# A search over the biaxial strain in the (001) plane for a target volume per atom in HfVSiGe (Pmm2)

Here I looked for the biaxial strain in the (001) plane that gives HfVSiGe (Pmm2) a volume per atom of 16.096 Å³, allowing a deviation of 0.030 Å³. All runs used PBEsol in Quantum ESPRESSO 7.5. Since the calculations can only be done at 0, +1.2, +2.4 and +3.6 %, the question really comes down to which of these settings gets closest.

I started at +3.6 %, which gives 16.301 Å³.

The current result is too high, and stretching a crystal usually gives it more volume. Putting those two together, the next setting to try was +1.2 %. It gave 15.876 Å³.

From the last two runs, a linear estimate gives about +2.4 %. Taking the nearest available setting, +2.4 %, the result is 16.076 Å³.

So +2.4 % does it, with 16.076 Å³ against a target of 16.096 Å³. In total the search needed three runs.

So you can follow the steps, I have put all the runs in a table in the order they were made.

```
strain (%),volume per atom (Å³)
3.6,16.301
1.2,15.876
2.4,16.076
```